## Finding the right strain along [1-100] under uniaxial stress for the density of SiC (P3m1)

For SiC (P3m1), we want a density of 3.166 g/cm³ (within 0.004 g/cm³) and ask which strain along [1-100] under uniaxial stress gives it. Calculations with r2SCAN in VASP 6.6.1 were used to find out. The runs were limited to 0, +1.2, +2.4 and +3.6 %, so no other settings were available to us.

We started at +1.2 % and got 3.196 g/cm³. So far the value is too high. We know that stretching a crystal usually lowers its density, so the next step was +2.4 %, which gave 3.168 g/cm³. We stopped here, since this result is within the tolerance. In total the search took two runs.